## Search for a target minimum direct gap among crystals of three elements

This section looks for a minimum direct gap of 3.01 eV, to within 0.10 eV, among 11 crystals of three elements. The minimum direct gap of each candidate is computed separately with AM05 in VASP. Structural relaxation was done separately, with r2SCAN, before these calculations.

Each candidate's mean atomic mass is known beforehand and is given here.

| candidate | structure | mean atomic mass (u) |
|---|---|---|
| Pb3Se2S | Immm | 135.3 |
| LiNbO3 | R3c | 29.6 |
| TaNbO5 | P2/m | 50.6 |
| Si4Ge5Sn | I-4 | 59.4 |
| Mg5Zn2O7 | C2/m | 26.0 |
| GaAlN2 | Cm | 31.2 |
| TaSbO5 | I4mm | 54.7 |
| WMoO6 | Imma | 47.0 |
| GaInO3 | C2/m | 46.5 |
| In3AsP2 | P-4m2 | 80.2 |
| Ga2CdS4 | spinel | 54.3 |

Since earlier results for crystals of three elements mostly pair a higher mean atomic mass with a smaller minimum direct gap, the candidates are chosen accordingly. Starting with Mg5Zn2O7, the result is 3.69 eV. Above the target, the search moves to a higher mean atomic mass and takes GaInO3 (46.5 u). This gives 1.53 eV. A linear estimate from the last two results places the target near a mean atomic mass of 32.5 u. The closest remaining candidate is GaAlN2, at 31.2 u, with 2.99 eV. The crystal matches the target value 3.01 eV within the tolerance, which ends the search.